# Strain along [110] under uniaxial stress as a control on the volume per atom of MnGaCo2 (Heusler)

Goal: a volume per atom of 11.93 Å³ for MnGaCo2 (Heusler), within 0.01 Å³, by choice of strain along [110] under uniaxial stress. The runs are done with MACE-MPA-0 in MACE. Only the settings -1.5, -0.75, 0, +0.75 and +1.5 % are available for runs.

At +0.75 %, the first calculation yields 11.88 Å³.

The value so far is too low. Since stretching a crystal usually gives it more volume, the next run uses +1.5 %. It gives 11.93 Å³. This falls within the tolerance. The search is complete after two runs.